The search looks among 9 crystals of four elements for one with a minimum direct gap of 2.498 eV, within 0.100 eV. Candidates are calculated one by one with mBJ in VASP 6.6.1. The crystal structures were relaxed beforehand with PBEsol. Below, each candidate is listed with its known mean atomic mass.

| candidate | mean atomic mass (u) |
|---|---|
| MgZnGa4O8 (F-43m) | 35 |
| MgScGaO4 (R3m) | 29 |
| ZrHfSi2O8 (I-4m2) | 38 |
| Si2SnPbO8 (Imm2) | 43 |
| Ga2CuAgSe4 (I-4) | 78 |
| In2Cd3GeO8 (Cm) | 55 |
| LuCuIN (P3m1) | 95 |
| ZrHf2TiO8 (P-4m2) | 52 |
| YGaIn2N4 (I-4) | 56 |

Among crystals of four elements, a higher mean atomic mass has mostly gone with a smaller minimum direct gap in earlier results. The search uses this to pick the next candidate.

For MgZnGa4O8, the first candidate, the minimum direct gap comes out as 4.862 eV. The target lies below this value, so YGaIn2N4, at a higher mean atomic mass of 56 u, is calculated next: 2.326 eV. Linear estimation places the target at a mean atomic mass near 55 u. Among the candidates left, In2Cd3GeO8 lies nearest, at 55 u, and its result is 2.325 eV. With In2Cd3GeO8, the result moves the wrong way despite the rule of thumb, so the mean atomic mass does not explain everything. The search proceeds. With the value too low, the next candidate is Si2SnPbO8, with a lower mean atomic mass (43 u). It yields 2.468 eV. This is the crystal that was looked for, and the search ends.